At which share of Se replaced by Te does the mean nearest-neighbour distance of Mo4Se3S5 (Pm) come to 2.4841 Å, within 0.0020 Å? Calculations with PET-MAD-S 1.6+D3(BJ) in UPET 0.3.1 answer this. Only the settings 0, 33.3, 66.7 and 100 % can be used for the calculations.

We start at 33.3 %, which gives 2.4499 Å.

The value is below the target. With only one run it is not yet clear which direction raises it, so the next run is at 0 %, which gives 2.4344 Å.

That step was in the wrong direction. We turn around and run at 66.7 %, which gives 2.4628 Å.

The direction was right, but the step was not large enough. A run further on, at 100 %, gives 2.4838 Å.

With this result inside the tolerance, the search for 2.4841 Å is complete after four runs.